Using PBE+D3 in Quantum ESPRESSO, we seek the strain along [111] under uniaxial stress for which the volume per atom of NaCl (rock salt) comes to 22.524 Å³, allowing a tolerance of 0.030 Å³. Because the runs could be performed only at -3, -1.5, 0, +1.5 and +3 %, the search for the wanted value is restricted to these settings.

Starting at +3 %, the calculation returns 22.962 Å³. The value so far was too high. Because stretching a crystal usually gives it more volume, the next run used 0 %, which gave 22.652 Å³. A linear estimate from the last two runs points to about -1.2 %, so we run at -1.5 %, the closest available setting, and obtain 22.508 Å³. The result falls within the tolerance, which ends the search after three runs.